We seek the share of Ge replaced by Sn at which Si5Ge3C4 (Pm) has a lattice parameter a of 5.252 Å, within 0.050 Å. The answer comes from PBEsol calculations in CP2K. We can compute results at 0, 33.3, 66.7 and 100 %, and at no other setting.

A first run at 0 % gives 4.909 Å. The search started from an extreme setting. That run gave a value that was too low. All remaining settings therefore lie on one side. The next choice was 33.3 %, which gave 5.063 Å. By a linear estimate from the last two runs, the target lies near 74 %. The closest setting is 66.7 %. Its result is 5.272 Å. This meets the target of 5.252 Å within the tolerance. The search ends after three runs.

The runs are collected below in the order in which they were done.

| share replaced (%) | a (Å) |
|---|---|
| 0 | 4.909 |
| 33.3 | 5.063 |
| 66.7 | 5.272 |